The question here is at which strain along [010] under uniaxial stress the density of AlGa5N6 (Cm) reaches 5.565 g/cm³, to within 0.007 g/cm³. We answer it with SevenNet-l3i5 calculations in SevenNet 0.13.0. The set of possible runs is fixed: -3.6, -2.4, -1.2 and 0 %.

We start at -1.2 %, which gives 5.543 g/cm³.
As stretching a crystal usually lowers its density, and the result so far is too low, -3.6 % is tried next. It yields 5.615 g/cm³.
On a straight line through the two most recent points, the target would be met at about -1.9 %. The closest available setting, -2.4 %, gives 5.578 g/cm³.
The target of 5.565 g/cm³ sits between the values for the adjacent settings -2.4 % and -1.2 %, and neither lies within the tolerance. The search therefore stops with no setting found. The best of the two is -2.4 %, at 5.578 g/cm³, and linear interpolation suggests the target would be reached at about -2.0 %.